The aim here is to find the biaxial strain in the (001) plane at which Ti5Nb (Pmm2) has a volume per atom of 17.240 Å³, within 0.030 Å³, using PBE calculations in CP2K 2026.2. No intermediate settings are available, as runs are limited to -3, -2, -1 and 0 %.

The search begins with a run at 0 %. The result is 17.443 Å³. Because stretching a crystal usually gives it more volume and the current value is too high, the workflow selects -2 % as the next setting. It returns 17.031 Å³. A linear estimate from the last two results puts the target at roughly -1.0 %, so the next run is at -1 %. It gives 17.236 Å³. As this falls within the tolerance, the search is complete after three runs.